This section describes a search among 10 carbon interstitials for a defect formation energy of 5.39 eV (tolerance 0.20 eV). Candidates were calculated sequentially with PBEsol in VASP.

The maximum shift of a host atom of each candidate, as known from earlier calculations, is listed in the table below.

| candidate | crystal structure | defect | max. shift of a host atom (Å) |
|---|---|---|---|
| Ti5Ge3 | P6_3/mcm | C interstitial, cell of 33 atoms | 0.111 |
| Au | I4/mmm | C interstitial, +1.6% biaxial strain in the (001) plane, cell of 28 atoms | 0.131 |
| Al2Fe | I4/mmm | C interstitial, cell of 28 atoms | 0.385 |
| AlPtMo6 | Pm-3 | C interstitial, cell of 33 atoms | 0.387 |
| ZrHfN2 | R-3m | C interstitial, cell of 29 atoms | 1.426 |
| Fe3CoB4 | Amm2 | C interstitial, cell of 25 atoms | 0.231 |
| TaVN2 | P-6m2 | C interstitial, cell of 37 atoms | 0.688 |
| Hf2Ti2C3N | R-3m | C interstitial, cell of 33 atoms | 0.390 |
| Pd | hcp | C interstitial, cell of 37 atoms | 0.058 |
| TiAl2 | Cmmm | C interstitial, cell of 37 atoms | 0.088 |

Previous results for carbon interstitials show a general tendency for the defect formation energy to be higher when the maximum shift of a host atom is larger, and candidates were chosen with this in mind. The calculation for the C interstitial in Hf2Ti2C3N, the first candidate, gives 3.62 eV. Being below the target, this result points to a larger maximum shift of a host atom. The C interstitial in TaVN2, with 0.688 Å, was therefore calculated next and gives 5.46 eV. The search thus ends with this crystal, whose value agrees with the target of 5.39 eV within the tolerance.